It is to be determined at which biaxial strain in the (001) plane a mean nearest-neighbour distance of 2.7215 Å ± 0.0020 Å is obtained for ErNiSb (half-Heusler). PET-OMat-S calculations are run in UPET for this. Runs may be carried out at -2.25, -1.5, -0.75 and 0 %, and at no other settings.

A first run at 0 % gives 2.7315 Å. It is known that stretching a crystal usually moves its atoms apart. With the current value too high, the search was therefore moved to -0.75 %, which gave 2.7206 Å. The result lies close enough to the target, and no further runs are needed. In total, two runs were made.